### Dependence of the lattice parameter a of ZrHf4O10 (C2/m) on pressure

Target: a lattice parameter a of 11.659 Å ± 0.007 Å for ZrHf4O10 (C2/m). Setting varied: pressure. Method: PBEsol in VASP. Runs are available only at 0, 2.5, 5 and 10 GPa.

The search starts at 0 GPa, where the value is 11.795 Å. The current value is too high, and pressure usually shortens the lattice parameters. This points to 5 GPa as the next setting. It gives 11.725 Å. From the last two runs, a straight line places the target at roughly 9.7 GPa, so the nearest available setting, 10 GPa, is run next and gives 11.660 Å. This meets the target: at 10 GPa, the value is 11.660 Å, after three runs.